We searched 11 crystals of space group P4/mmm that contain gold for one with a maximum zone-centre phonon frequency without LO shift of 156.2 cm⁻¹, within 2.0 cm⁻¹, calculating the maximum zone-centre phonon frequency without LO shift of each candidate in turn with HSE06 in the unnamed plane-wave code.

The table below gives the bulk modulus for each candidate, taken from calculations made earlier.

```
candidate  bulk modulus (GPa)
NbAu3                  165.11
GaAu5P                 115.76
NiAu2Sn                137.17
In4AuPd                 78.60
Y3Zn2Au                 69.31
InCu2Au                114.63
InNi2Au                156.93
InAg2Au                 94.46
InAuPd2                147.01
ScZnAu6                130.32
La2CuAu                 58.33
```

We used a trend seen in earlier results for crystals of space group P4/mmm that contain gold: a higher bulk modulus mostly went with a higher maximum zone-centre phonon frequency without LO shift. We started with InNi2Au, which gave 218.8 cm⁻¹. With the result too high, we chose In4AuPd, whose bulk modulus of 78.60 GPa was lower. Its calculation gave 161.0 cm⁻¹. From the last two results, a linear estimate pointed to a bulk modulus of about 72.10 GPa. Among the remaining candidates, Y3Zn2Au was closest, with 69.31 GPa, and its result was 157.2 cm⁻¹. This time the target was met: Y3Zn2Au gave 157.2 cm⁻¹, after three runs in total.